For MgZnO2 (P4/mmm), the biaxial strain in the (110) plane is sought at which the minimum direct gap comes to 2.68 eV, with a tolerance of 0.02 eV. Each run uses PBEsol as implemented in VASP. The available runs are restricted to the settings 0, +0.8, +1.6 and +2.4 %.

The first run, at 0 %, gives 2.82 eV.

Because the initial run was made at the extreme setting and its value was too high, the search could continue in one direction only. At +0.8 % the value is 2.72 eV.

Moving further in the same direction, to +2.4 %, gives 2.54 eV, since the previous step was insufficient.

Because the target falls between the results for +0.8 % and +2.4 %, the calculation is repeated at +1.6 %, between them, giving 2.63 eV.

Neither +0.8 % nor +1.6 %, which are neighbours among the available settings, gives a result within the tolerance, although the target of 2.68 eV lies between them. The nearest is +0.8 % with 2.72 eV. Interpolating linearly, the target would be reached at about +1.16 %.